The question here is which of 13 crystals that contain cadmium has a density of 7.755 g/cm³, to within 0.040 g/cm³. We calculate the density for one candidate at a time with Stillinger-Weber in LAMMPS.

The table below gives the mean atomic mass of each candidate, which is already known.

```
candidate      structure  mean atomic mass (u)
Cd4Te3S               Pm                   108
CdHg4Se5             R3m                   131
Cd3HgSe4             R3m                   107
Zn2Cd2TeSe2S          P2                    84
ZnCd3Te4           P-4m2                   114
Zn2CdHgTe2Se2       Cmm2                   107
Zn3CdTe2Se2         Fmm2                    90
CdHgS2            Pmc2_1                    94
ZnCd3TeSe3          P3m1                    96
Cd2HgSeS2           Imm2                    95
Zn4CdSe4S            R3m                    72
Zn3CdHg2S6            P1                    75
Cd8Te4Se3S          P3m1                   105
```

For crystals that contain cadmium, previous results suggest that the density is usually higher when the mean atomic mass is higher. This steers the search.

Starting with Zn4CdSe4S, the result is 5.185 g/cm³. The value falls short of the target, which points to a higher mean atomic mass. The next candidate is ZnCd3Te4, with 114 u, giving 5.835 g/cm³. Too low, then, so we look for a higher mean atomic mass and pick CdHg4Se5 (131 u). The result is 7.752 g/cm³. That makes this the crystal we were after, and the search is complete.